**A search over crystals of three elements for a given effective hole mass**

Using LDA in CP2K, the effective hole mass of 10 crystals of three elements is calculated one at a time until one comes to 1.0 mₑ, within 0.1 mₑ.

For reference, these are the band gaps of the candidates, known from earlier calculations:

```
candidate  structure  band gap (eV)
LaSF          P4/nmm           1.15
CdHgI4         P-4m2           1.36
In2SeS         P-3m1           0.45
Ga2InP3        I-4m2           1.09
Al2GeSe        I-42d           1.16
ZnSn3O4         Pmm2           0.42
Sc2Ge2O7        C2/c           4.58
CdGe2I6        P-3m1           1.80
Si4Ge5Sn         I-4           0.52
Sn4SeS7           Cm           0.76
```

Among crystals of three elements, a larger band gap has mostly gone with a larger effective hole mass in earlier results. That helped decide which candidate to try. I started with Sn4SeS7, which gave 0.5 mₑ. The result lies below the target. The next candidate was CdGe2I6, with a larger band gap of 1.80 eV, and it gave 1.0 mₑ. That matches the target of 1.0 mₑ within the tolerance, so this is the crystal I was looking for. It took two runs to find it.